I want the density of Si4GeC5 (Cm) to come to 3.94 g/cm³, within 0.01 g/cm³, and I search for the pressure that achieves this with PBE calculations in GPAW. Runs are available at 0, 4, 8 and 12 GPa and at no other setting.

Starting at 0 GPa, I obtain 3.74 g/cm³. The current result is too low. I use the fact that pressure raises the density to choose the side, and run 4 GPa. The result is 3.81 g/cm³.

A straight line through the last two runs reaches the target at about 11.4 GPa. The nearest setting available is 12 GPa, and it gives 3.94 g/cm³. The result lies within the tolerance, so I am done after three runs.